# On the biaxial strain in the (001) plane required for a specified volume per atom in TiCo3Ir3Mo (P-4m2)

This section seeks the biaxial strain in the (001) plane for which TiCo3Ir3Mo (P-4m2) attains a volume per atom of 13.17 Å³, allowing a deviation of 0.02 Å³. The volume per atom is calculated with LAK using VASP. Runs were possible at -1, 0, +1 and +2 % only, and the discussion below is confined to these settings.

A first run is made at +2 %, yielding 13.63 Å³. At +1 %, the calculation gives 13.48 Å³. This setting was selected because the preceding value was too high and because stretching a crystal usually gives it more volume. From the last two runs, a linear estimate gives about -1.1 %. Of the available settings, -1 % lies closest, and it yields 13.17 Å³. The deviation from the target is within the tolerance. The search is accordingly complete after three runs.